At which biaxial strain in the (001) plane does the minimum direct gap of AlP (zinc blende) hit 3.25 eV, within 0.01 eV? We find out by running PBE+D3 calculations in Quantum ESPRESSO 7.5. For this study, runs are limited to -1, -0.5, 0, +0.5 and +1 %, with nothing in between.

Starting point: 0 %, which gives 3.21 eV.

Since the result is too low and a single run gives no direction, we add a run at -1 %, which gives 3.25 eV. Good enough: it is inside the tolerance band around 3.25 eV, so no further runs are needed.